For BN (zinc blende), we look for the share of N replaced by As that brings the density to 4.7 g/cm³, within 0.1 g/cm³. Each setting is calculated with PBEsol, using VASP 6.6.1. The calculations are limited to 0, 25, 50, 75 and 100 %, and no other settings are possible.

Starting at 75 %, the value comes out as 5.1 g/cm³.

This is too high, and one run does not show which way to go, so a second run is made at 100 %. It gives 5.2 g/cm³.

The last step went the wrong way, so the next run is at 25 %, on the other side. It gives 4.3 g/cm³.

Drawing a straight line through the last two points puts the target near 58 %. We run at 50 %, the closest setting, and get 4.9 g/cm³.

Settings 25 % and 50 % are neighbours, and their results bracket 4.7 g/cm³. Neither is close enough. The nearest result comes from 50 % (4.9 g/cm³). Linear interpolation puts the target near 42 %.